We look for a crystal with an ionisation energy of 6.563 eV, allowing 0.080 eV, among 15 films with (11-20) faces. One candidate at a time is calculated with optB88-vdW in SIESTA. Before these calculations, the structures had been relaxed with another method, PBEsol. The table below lists the band gap of each candidate, taken from earlier calculations.

| candidate | crystal structure | film | band gap (eV) |
|---|---|---|---|
| Sn2TeS(11-20) | R-3m | 8.5 Å | 0.699 |
| TlBiTeSe(11-20) | R3m | 6.6 Å | 0.291 |
| GaInSbP(11-20) | R3m | 8.4 Å | 0.902 |
| YAlO3(11-20) | R-3c | 7.9 Å | 4.070 |
| GaIn2P3(11-20) | P3m1 | 4.1 Å | 1.822 |
| MgZn2P2(11-20) | – | 8 Å, Zn at the surface | 1.006 |
| GaInSbAs(11-20) | P3m1 | 4.3 Å | 1.534 |
| GaBP2(11-20) | P3m1 | 3.5 Å | 1.260 |
| MgZnPI(11-20) | P3m1 | 6.4 Å | 1.742 |
| Si2GeC(11-20) | P3m1 | 7.0 Å | 0.338 |
| MgSe(11-20) | wurtzite | 8.4 Å | 3.084 |
| SrZrBi2(11-20) | R-3m | 4.3 Å | 0.787 |
| MgZnCdP2(11-20) | – | 8 Å, Cd at the surface | 0.406 |
| Al2B3SbN6(11-20) | – | 9 Å, Sb at the surface | 3.089 |
| GaP(11-20) | wurtzite | 3.8 Å | 1.940 |

Within films with (11-20) faces, the ionisation energy has mostly been higher where the band gap is larger, according to earlier results. This rule, limited to films with (11-20) faces, steers the choice of candidates.

1. The first candidate is TlBiTeSe(11-20), with an ionisation energy of 4.498 eV.
2. The value is too low. A larger band gap should help, so MgSe(11-20) (3.084 eV) is next. Its result is 6.559 eV.

This crystal meets the target of 6.563 eV, and the search stops after two runs.